### Which of the films with (100) faces had the wanted ionisation energy

Which of 14 films with (100) faces had an ionisation energy of 7.619 eV, within 0.200 eV? The ionisation energy was calculated for one candidate at a time with PBEsol in GPAW.

Previous calculations supplied the starting point, namely the mean nearest-neighbour distance of each candidate, listed here.

```
candidate          crystal structure                    film  mean nearest-neighbour distance (Å)
In3SbAsP(100)                   Imm2                  10.9 Å                                2.613
GaCu2BSe4(100)                   I-4                  10.8 Å                                2.166
GeO2(100)                   P4_12_12                   7.4 Å                                1.765
TiO2(100)                   P4_2/mnm                   9.2 Å                                1.850
Zn3TeSeS(100)                   Imm2                   8.1 Å                                2.375
SnPb2Se3(100)                 I4/mmm                   4.3 Å                                2.810
BaTe3(100)                   P-42_1m                   4.0 Å                                3.132
Ga3In2As5(100)                    C2                   9.2 Å                                2.544
MgGeO3(100)                     C2/m                  10.7 Å                                1.872
Nb2O5(100)                      C2/m                  12.9 Å                                1.845
KC(100)                         Immm                   4.7 Å                                2.074
AlIn2As3(100)                   Imm2                   4.2 Å                                2.477
MgHg2Te3(100)                  I-4m2                   6.9 Å                                2.765
Sr2Zn2BiAsF2(100)                  –  8 Å, Bi at the surface                                2.455
```

Among films with (100) faces, a larger mean nearest-neighbour distance had mostly gone together with a lower ionisation energy in earlier results. The search made use of this.

The first candidate was MgHg2Te3(100), with an ionisation energy of 5.091 eV.

That was too low, so the next candidate had a smaller mean nearest-neighbour distance: MgGeO3(100), with 1.872 Å. It gave 6.628 eV.

The result fell short, so a crystal with a smaller mean nearest-neighbour distance came next. GeO2(100), at 1.765 Å, gave 7.547 eV.

This was the crystal in question, since its value lay within the tolerance of the target.